Which of 9 crystals that contain aluminium has a shear modulus of 70.0 GPa, to within 2.0 GPa, is determined by calculating one candidate after another with SevenNet-0 in SevenNet. Values of mean nearest-neighbour distance from earlier calculations are given below for all candidates.

```
candidate          mean nearest-neighbour distance (Å)
Al3GaCd2S8 (C2)                                   2.32
Al2CdTe2Se2 (C2)                                  2.53
AlGa2In2As5 (R3m)                                 2.52
Li2AlGaO4 (C2/m)                                  2.00
Al5CoCu3 (P2/m)                                   2.41
Al3InO6 (R3)                                      1.91
ScAl (CsCl type)                                  2.93
ScAlInN3 (P3m1)                                   2.19
AlGa5As6 (Cm)                                     2.49
```

Earlier results for crystals that contain aluminium show that those with a larger mean nearest-neighbour distance mostly have a lower shear modulus. This was used to guide the choice of candidates.

For Al5CoCu3, the first candidate, the shear modulus is calculated to be 27.1 GPa. With the result below the target, Li2AlGaO4 is selected next for its smaller mean nearest-neighbour distance of 2.00 Å. This yields 69.7 GPa. This is within the tolerance of the target, 70.0 GPa, and this crystal is therefore identified as the one sought. The search ended after two runs.